### Al (fcc): the strain along [110] under uniaxial stress required for a given transverse strain

For Al (fcc), the strain along [110] under uniaxial stress was sought at which the transverse strain equals 0.32 %, within 0.03 %. The answer was obtained from MEAM calculations in LAMMPS 22 Jul 2025. Calculations are restricted to the settings -1, -0.5, +0.5 and +1 %, and no others can be run.

The search was started at -0.5 %, where 0.17 % was obtained.

The run so far gave a value that is too low, and a crystal that is stretched in one direction usually shrinks across it. This points towards -1 %, which was run next and gave 0.34 %.

This lies within the tolerance, and the search was stopped after two runs.